Which of 16 crystals of space group I-42m has a maximum zone-centre phonon frequency without LO shift of 353.8 cm⁻¹, within 10.0 cm⁻¹? The maximum zone-centre phonon frequency without LO shift is calculated with LDA in CP2K, one candidate at a time. Values of mean nearest-neighbour distance for the candidates are known from earlier calculations and are given in the following table.

| candidate | mean nearest-neighbour distance (Å) |
|---|---|
| Al4AsP3 | 2.36 |
| Si7Sn | 2.36 |
| GaIn3S4 | 2.53 |
| Cu2ZnSnS4 | 2.28 |
| Rb2GaInSe4 | 2.69 |
| ZnCu2GeSe4 | 2.37 |
| Si7Ge | 2.34 |
| In4AsP3 | 2.54 |
| Cs2GaInSe4 | 2.71 |
| Cu2HgGeS4 | 2.28 |
| Cu2ZnSnSe4 | 2.40 |
| TiCu2HgTe4 | 2.58 |
| K2GaInSe4 | 2.67 |
| Cs2HgSnTe4 | 3.01 |
| Si7C | 2.07 |
| Rb2HgSnTe4 | 2.99 |

The selection was guided by earlier results for crystals of space group I-42m, according to which those with a larger mean nearest-neighbour distance mostly have a lower maximum zone-centre phonon frequency without LO shift. The first candidate is Cs2HgSnTe4. Its maximum zone-centre phonon frequency without LO shift comes out as 184.0 cm⁻¹. This is too low, so a crystal with a smaller mean nearest-neighbour distance is taken next: Rb2GaInSe4, with 2.69 Å. It gives 254.4 cm⁻¹. Below target, hence a candidate with a smaller mean nearest-neighbour distance: GaIn3S4 (mean nearest-neighbour distance 2.53 Å) gives 360.3 cm⁻¹. With this result the search ends, since this crystal is the one being looked for.